Candidates among films that contain tungsten for a required surface energy

Which of 12 films that contain tungsten has a surface energy of 2.50 J/m², within 0.08 J/m²? The surface energy is calculated with PBEsol in the unnamed code, one candidate at a time. Earlier calculations have given the mean nearest-neighbour distance for every candidate. These values are collected below.

| candidate | crystal structure | film | mean nearest-neighbour distance (Å) |
|---|---|---|---|
| Ta2RuW(110) | P4/mmm | 4.5 Å | 2.5759 |
| WSi2(110) | I4/mmm | 20.4 Å | 2.5565 |
| VW3(010) | Cmmm | 11.1 Å | 2.6382 |
| TaWMo2(110) | Heusler | 9.0 Å | 2.6672 |
| TiWC2(11-20) | P-6m2 | 7.2 Å | 2.0122 |
| WO3(100) | P4/ncc | 7.9 Å | 1.7725 |
| RuWO4(010) | Cmmm | 10.2 Å | 1.9381 |
| WSiGe(0001) | P3_212 | 4.5 Å | 2.5223 |
| NbWO4(010) | Cmmm | 14.1 Å | 1.9588 |
| Ta3WMo2(110) | P4/mmm | 4.5 Å | 2.6445 |
| W2MoSi4Ge2(100) | Fmm2 | 9.2 Å | 2.5410 |
| TaNb2WO8(010) | Cmm2 | 7.0 Å | 1.9330 |

In earlier results for films that contain tungsten, the mean nearest-neighbour distance and the surface energy mostly rise together: a larger mean nearest-neighbour distance is accompanied by a higher surface energy. The choice of candidates follows this trend.

1. The first crystal calculated is Ta3WMo2(110), with a surface energy of 3.05 J/m².
2. Since the result is too high, a smaller mean nearest-neighbour distance is required. The candidate WSiGe(0001) (2.5223 Å) gives 1.98 J/m².
3. A straight line through the last two results puts the target at a mean nearest-neighbour distance of about 2.5817 Å. Of the remaining candidates, Ta2RuW(110) comes nearest (2.5759 Å) and gives 2.94 J/m².
4. Too high a value calls for a smaller mean nearest-neighbour distance, and W2MoSi4Ge2(100), with 2.5410 Å, is calculated next, yielding 2.27 J/m².
5. As the value lies below the target, WSi2(110) is selected, having a larger mean nearest-neighbour distance of 2.5565 Å. It gives 2.55 J/m².

WSi2(110) meets the target with 2.55 J/m², after five runs.